Finding the biaxial strain in the (001) plane that gives SiGe (Imm2) the wanted volume per atom

This memo tracks a search on SiGe (Imm2). The biaxial strain in the (001) plane is varied until the volume per atom is 21.55 Å³ within 0.05 Å³. All runs use SevenNet-0 in SevenNet 0.13.0. Results can be obtained only for -2, -1, 0, +1 and +2 %.

The first run is at 0 %. It gives 22.04 Å³. Current result: too high. From physics, stretching a crystal usually gives it more volume. So the search moves to −2 %. Result: 21.55 Å³. This is within the tolerance. The search ends after two runs.